For Al3GaInN5 (R3m), the biaxial strain in the (0001) plane is to be found at which the minimum direct gap comes to 1.492 eV, with a tolerance of 0.010 eV. The runs are done with r2SCAN in VASP. The crystal structures had been relaxed with PBE before these calculations. Only the settings -2, -1, 0, +1 and +2 % can be used for the runs.

The first run is made at 0 %, and 1.597 eV is obtained. The value is too high. Since the direction is not yet known, -2 % is tried next, and 1.466 eV is obtained. Between -2 % and 0 % the target is crossed, so -1 % is calculated next, with 1.541 eV as the result. No available setting gives a result within the tolerance. The target of 1.492 eV lies between the results for the neighbouring settings -2 % and -1 %, but neither result is close enough. The closest is -2 %, with 1.466 eV. A straight line between the two results reaches 1.492 eV at about -1.7 %.